For Cr2Se3 (R-3), we need the biaxial strain in the (0001) plane at which its density comes to 6.07 g/cm³ within 0.01 g/cm³. We find it with PBEsol runs in GPAW. The available settings are -3, -2, -1 and 0 %, and runs are limited to these.

Starting at 0 %, the calculation yields 5.86 g/cm³. So far the result is too low. Given that stretching a crystal usually lowers its density, -2 % is the natural next step, and it gives 5.99 g/cm³.

Linearly, the last two runs point to about -3.2 %. Running at -3 %, the nearest available, yields 6.06 g/cm³. This lies within the tolerance of the target, so the search ends after three runs.